The problem is to find which of 8 crystals that contain nitrogen has a density of states near the Fermi level of 0.279 states/eV per atom, within 0.010 states/eV per atom. The density of states near the Fermi level is calculated with optPBE-vdW in VASP 6.6.1, for one candidate at a time. The geometries were not optimized anew: they had been relaxed beforehand with r2SCAN.

The table below gives the mean atomic mass of every candidate, which is known beforehand.

| candidate | structure | mean atomic mass (u) |
|---|---|---|
| Y4HfN5 | I4/m | 60.41 |
| Nb2Mo2CN3 | P3m1 | 53.97 |
| Ta2Nb2CN3 | P3m1 | 75.22 |
| Nb4N3 | I4/mmm | 59.09 |
| Hf2NbVN4 | Cm | 69.61 |
| Nb2V2CN3 | P3m1 | 42.72 |
| Cr2N | P-31m | 39.33 |
| Nb2W2CN3 | P3m1 | 75.94 |

For crystals that contain nitrogen, earlier results indicate that the density of states near the Fermi level is mostly lower where the mean atomic mass is higher. The choice of candidate is guided accordingly.

The search starts at Nb2V2CN3, whose calculated density of states near the Fermi level is 0.549 states/eV per atom. The value lies above the target, which points to a crystal with a higher mean atomic mass. For Nb2Mo2CN3, with 53.97 u, the result is 0.273 states/eV per atom. This crystal is therefore the one sought, and the search ends here.